## Screening of crystals that contain indium by transverse speed of sound

Among 14 crystals that contain indium, a crystal with a transverse speed of sound of 1.432 km/s, to within 0.100 km/s, was sought. Candidates were calculated one after another with PBEsol, using the unnamed plane-wave code.

Earlier calculations had already provided the mean nearest-neighbour distance for each candidate, as shown below.

\begin{tabular}{lr}
\hline
candidate & mean nearest-neighbour distance (Å) \\
\hline
ScInN2 (Fd-3m) & 2.26 \\
CsIn (Fd-3m) & 3.63 \\
LuInSi2O7 (C2) & 1.73 \\
InAuTe2 (I-42d) & 2.74 \\
Ga3InSb2P2 (Cm) & 2.46 \\
MgIn2O4 (spinel) & 2.08 \\
ZnIn2Ni (P-3m1) & 2.52 \\
In3AsPN (P3m1) & 2.37 \\
Al5InSbAs4P (Cm) & 2.45 \\
In3SbAs2 (Cmc2\_1) & 2.67 \\
Ga3InN4 (I4/mmm) & 2.11 \\
Al2Ga2InP5 (Imm2) & 2.38 \\
BaInIO2 (Cmcm) & 2.43 \\
In2Ag2SeS3 (C2) & 2.50 \\
\hline
\end{tabular}

Among crystals that contain indium, a larger mean nearest-neighbour distance had been found mostly to go with a lower transverse speed of sound in earlier results. The search made use of this trend. The search began with Ga3InN4, which gave a transverse speed of sound of 4.121 km/s. The value lay above the target, so the search moved to a larger mean nearest-neighbour distance. For CsIn, with 3.63 Å, the calculation gave 1.380 km/s. This crystal satisfied the requirement of 1.432 km/s, and the search closed after two runs.